The question for SnO2 (rutile) is at which biaxial strain in the (001) plane its mean nearest-neighbour distance reaches 2.0423 Å, within 0.0020 Å. We answer it with PET-MAD-S 1.6 calculations in UPET 0.3.1. We cannot choose the setting freely, because runs are possible only at -2.4, -1.6, -0.8 and 0 %.

Our first run is at 0 %. It gives 2.0591 Å. As stretching a crystal usually moves its atoms apart, and the present value is too high, the search moves towards −0.8 %. With this setting we obtain 2.0433 Å. This result is close enough to the target of 2.0423 Å, and the search stops after two runs.